**A worked search: mean nearest-neighbour distance across crystals that contain gallium**

Among 11 crystals that contain gallium, we look for a mean nearest-neighbour distance of 2.572 Å. Anything within 0.020 Å will do. The mean nearest-neighbour distance comes from SOGGA calculations in VASP, done for one candidate after another.

The mean atomic mass needs no new calculation. Here are the known values for all candidates.

| candidate | structure | mean atomic mass (u) |
|---|---|---|
| Ga4BiAs3 | P-43m | 89.1 |
| NaGa2AgSe4 | I-4 | 73.3 |
| GaInSb2 | P-4m2 | 107.0 |
| Al3GaIn2Sb6 | P3m1 | 92.6 |
| Ga2AsN | Cm | 57.1 |
| Ga2InAsN2 | P3m1 | 59.5 |
| NaGa2AgTe4 | I-4 | 97.6 |
| GaAs | wurtzite | 72.3 |
| Ga6As5N | P31m | 67.2 |
| GaN | wurtzite | 41.9 |
| AlGaCo2 | Heusler | 53.6 |

For crystals that contain gallium, past results show a trend. When the mean atomic mass is higher, the mean nearest-neighbour distance is mostly larger as well. We let this guide the search. We start with NaGa2AgSe4. The result is 2.478 Å. With the result below the target, the search moved to Ga4BiAs3, whose mean atomic mass is higher at 89.1 u, and obtained 2.497 Å. To bring the value up, the next candidate has a higher mean atomic mass: Al3GaIn2Sb6 (92.6 u). The result is 2.683 Å. The search is over, and it found no match. Keep in mind what the rule told us. The wanted mean atomic mass lies between 89.1 u and 92.6 u. Every untried candidate falls outside this range. For reference, Ga4BiAs3 gave the closest result, 2.497 Å.